## Thickness of a film with (10-10) faces needed to reach a target ionisation energy in InSb (wurtzite)

We look for the thickness of a film with (10-10) faces at which the ionisation energy of InSb (wurtzite) equals 4.84 eV, allowing a tolerance of 0.02 eV. The answer comes from calculations with PBEsol in VASP 6.6.1. The runs were limited to 4, 8, 11.9 and 15.9 Å, and any answer has to be chosen from among these settings.

Run one is made at 15.9 Å. It gives 4.52 eV. Run one used an extreme setting and fell short of the target. With only one direction left to try, 11.9 Å came next and gave 4.55 eV. The direction was right but the step too short. A run further on, at 4 Å, gives 4.85 eV. That result is close enough to the target of 4.84 eV, and no further runs are needed.